**Reaching a set lattice parameter c in LaNbO4 (I4_1/a) by changing the pressure**

The question is at which pressure the lattice parameter c of LaNbO4 (I4_1/a) reaches 11.4585 Å, within 0.0200 Å. We answer it with PET-MAD-S 1.6 calculations in UPET 0.3.1. The settings we can actually compute are 0, 3, 6 and 9 GPa, and no others.

The first run, at 0 GPa, gives 11.6186 Å.

So far the result is too high. The physics helps here: pressure usually shortens the lattice parameters. Following that, we run 3 GPa and obtain 11.4609 Å.

This is close enough to 11.4585 Å, within the tolerance. The search ends after two runs.